# The minimum direct gap of crystals of three elements: a screening study

Calculations with optB86b-vdW in VASP 6.6.1 are made one candidate at a time to find which of 12 crystals of three elements has a minimum direct gap of 0.843 eV, within 0.020 eV. The calculations used structures previously relaxed with r2SCAN+D3(BJ). The candidates and their known mean atomic mass are as follows.

```
candidate        mean atomic mass (u)
InBi3S6 (R3m)                   93.41
SnBr2F2 (Cmmm)                  63.30
Sn2SeS3 (Cm)                    68.76
Mo2SeS3 (P-3m1)                 61.18
HfPtS4 (P2/m)                   83.64
Ga2TeSe (Cm)                    86.50
MoTeSe (R3m)                   100.84
AlClO (Pmmn)                    26.14
WSeS (P-6m2)                    98.29
Mo3TeSe5 (Cm)                   90.03
HgPbTe2 (R3m)                  165.75
NbI2O (C2)                      90.68
```

In earlier results for crystals of three elements, the minimum direct gap is mostly smaller when the mean atomic mass is higher. This relation is used to select the next candidate.

The calculation for SnBr2F2, chosen first, gives a minimum direct gap of 1.404 eV.

The value lies above the target, so Sn2SeS3, whose mean atomic mass is higher at 68.76 u, is calculated next. It gives 1.231 eV.

This is above the target, so the next candidate has a higher mean atomic mass: HfPtS4, with a mean atomic mass of 83.64 u. It gives 0.966 eV.

A straight line through the last two results puts the target at a mean atomic mass of about 90.55 u. Of the remaining candidates, NbI2O comes nearest (90.68 u) and gives 0.837 eV.

This matches the target within the tolerance, so this crystal is the one sought.